PET-OMat-S calculations in UPET are used to find the biaxial strain in the (0001) plane at which Ga4C3 (R-3m) has a density of 5.806 g/cm³, to within 0.010 g/cm³. Runs are limited to -1.6, -0.8, 0, +0.8 and +1.6 %.

Run 1 at 0 % yields 5.882 g/cm³. The value so far is too high. Since stretching a crystal usually lowers its density, the next setting is +1.6 %, which gives 5.738 g/cm³.

The last two points put the target near +0.84 % on a straight line. Run at +0.8 %, the nearest available, gives 5.809 g/cm³. That lies close enough to the target of 5.806 g/cm³, and the search stops here after three runs.